### Finding the share of As replaced by P that gives ScAs (rock salt) the wanted volume per atom

This search looks for the share of As replaced by P that gives ScAs (rock salt) a volume per atom of 18.795 Å³, within 0.090 Å³. All runs use PET-OMAD-S in UPET. Runs can only be done at the following settings: 0, 25, 50, 75 and 100 %.

The first result, at 50 %, is 18.990 Å³. The value is too high, but one run does not show the direction. We try 0 % next and get 19.814 Å³. The last step went the wrong way, so the next run is on the other side, at 100 %. It gives 18.048 Å³. The target lies between the results at 50 % and 100 %, so we try 75 %, which lies between them. It gives 18.515 Å³. So the target of 18.795 Å³ is bracketed by two neighbouring settings, 50 % and 75 %, without either being close enough. The closest result is 18.990 Å³, for 50 %. A linear estimate between the two puts the crossing at about 60 %.